Using PBEsol in VASP 6.6.1, I look for the thickness of a film with (100) faces at which Pt2Si (I4/mmm) reaches a mean nearest-neighbour distance of 2.4309 Å, within 0.0010 Å. Available settings: 5.9, 7.9, 9.8 and 11.8 Å. Calculations at other settings are not possible.

At 11.8 Å, the result is 2.4372 Å.

My first run used the setting at one end of the range, and its result came out too high. That leaves only settings on one side, so I ran 7.9 Å next, which gives 2.4314 Å.

The value is close enough to 2.4309 Å, so I end the search after two runs.